**Selecting the biaxial strain in the (001) plane for a given density in TaCu3Se2S2 (Cmm2)**

For TaCu3Se2S2 (Cmm2), the biaxial strain in the (001) plane is to be found at which the density equals 5.98 g/cm³ within 0.02 g/cm³. To this end, a series of calculations is performed in GPAW with LDA. Runs were possible at -1, 0, +1 and +2 % only, and the discussion below is confined to these settings.

At 0 %, the initial calculation yields a value of 6.11 g/cm³.

At +2 %, the calculation gives 5.92 g/cm³. This setting was selected because the preceding value was too high and because stretching a crystal usually lowers its density.

A straight line through the last two results reaches the target at about +1.4 %. The nearest available setting is +1 %, which gives 6.01 g/cm³.

Although the target of 5.98 g/cm³ falls between the results obtained for +1 % and +2 %, which are neighbouring settings, neither result lies within the tolerance. Of the two, +1 % comes closest, giving 6.01 g/cm³. A straight line drawn between the two results would meet the target at roughly +1.3 %.